Goal: a band gap of 2.010 eV, within 0.100 eV. Candidates: 9 crystals that contain magnesium. Method: PBEsol in Quantum ESPRESSO, one candidate per run. We already know the formation energy of every candidate from earlier calculations. Here they are.

```
candidate    structure  formation energy (eV/atom)
Mg3CdH2F6         C2/m                       -2.43
Mg2ZrHfO6         I4/m                       -2.88
MgCuO2            Amm2                       -1.62
MgAu2SiSe3S         Cm                       -0.39
Mg3ZnSi4N8          P1                       -1.21
Mg3CdO4           Amm2                       -2.21
Mg5Al3            Amm2                        0.02
Mg5HgTe3S3        P3m1                       -0.87
MgCd3O4             Pm                       -1.41
```

We use a trend from earlier results. In crystals that contain magnesium, the band gap is mostly smaller when the formation energy is higher.

1. The first candidate is Mg5Al3. Its band gap comes out at 0.000 eV.
2. This is too low. So the next crystal should have a lower formation energy. We take Mg5HgTe3S3, with formation energy -0.87 eV/atom. It gives 0.292 eV.
3. Below the target. Next candidate: MgCuO2, with a lower formation energy of -1.62 eV/atom. Result: 0.000 eV.
4. This is further from the target, not closer. So formation energy does not explain everything. The search continues after MgCuO2. Since the result is too low, we choose a crystal with a lower formation energy. This is Mg2ZrHfO6, at -2.88 eV/atom. Its result is 2.060 eV.

So the search ends with this crystal, close enough to 2.010 eV.